### Finding the share of Si replaced by Ge that gives Si4SnC5 (I-4m2) a target mean nearest-neighbour distance

We want the mean nearest-neighbour distance of Si4SnC5 (I-4m2) to come to 2.02 Å, give or take 0.01 Å, and we look for the share of Si replaced by Ge that does this. Each run is a MACE-MPA-0 calculation in MACE 0.3.16. Our choice is restricted to 0, 25, 62.5, 87.5 and 100 %, because these are the only settings at which a run can be done.

The starting run at 87.5 % comes out at 2.00 Å. The value is below the target, but one run does not show the direction. So we try 62.5 %, which gives 1.98 Å. We went the wrong way, so the next run is at 100 % instead. It gives 2.02 Å. This matches the target of 2.02 Å within the tolerance, so the search stops after three runs.